## Biaxial strain in the (001) plane as a control parameter for the density of SiSn (Pmma)

The target is a density of 4.359 g/cm³ for SiSn (Pmma), with an accepted deviation of 0.008 g/cm³. The required biaxial strain in the (001) plane is found from a series of PBE calculations in the unnamed plane-wave code. Only the settings -1.5, -0.75, 0, +0.75 and +1.5 % are available for runs.

The search is started at +1.5 %, where 4.322 g/cm³ is found. The value obtained so far is too low. Since stretching a crystal usually lowers its density, the next run is made with 0 %, which gives 4.398 g/cm³. A linear estimate places the target at about +0.77 %. Since +0.75 % is the nearest setting available, the next run is made there, with a result of 4.360 g/cm³. This result is accepted as within the tolerance, and the search is concluded.